We are looking for a crystal among 13 crystals that contain indium whose band gap is 1.82 eV, to within 0.07 eV. Each candidate is calculated with r2SCAN+rVV10 in VASP, one after the other. Before these calculations, the structures had already been relaxed with PBEsol.

The mean atomic mass is already known for each candidate and is listed in the table below.

```
candidate  structure  mean atomic mass (u)
InAg7Se4        C2/m                 98.82
AlIn3As4       I-42m                 83.89
In4Sb3As        P3m1                112.44
ScInCu2O4       P2/m                 43.86
InCuO2          P4mm                 52.59
ZnIn2Te4         I-4                115.06
Sc2GaInN4       P3m1                 41.31
Ga3In2N5         R3m                 50.88
YInTeSe          R3m                102.57
Ga4In         P4/nbm                 78.74
Sc2GaInS6         Cm                 46.68
InAg         WC type                111.34
In2SbP          P3m1                 95.59
```

Among crystals that contain indium, a higher mean atomic mass has mostly gone together with a smaller band gap in earlier results. That trend helps decide which candidate to try next.

Our first calculation was for InAg. Its band gap is 0.00 eV. Too low. We therefore moved to a lower mean atomic mass and took Sc2GaInN4, with 41.31 u. It yields 1.85 eV. This crystal is the one we were looking for, so the search stops here.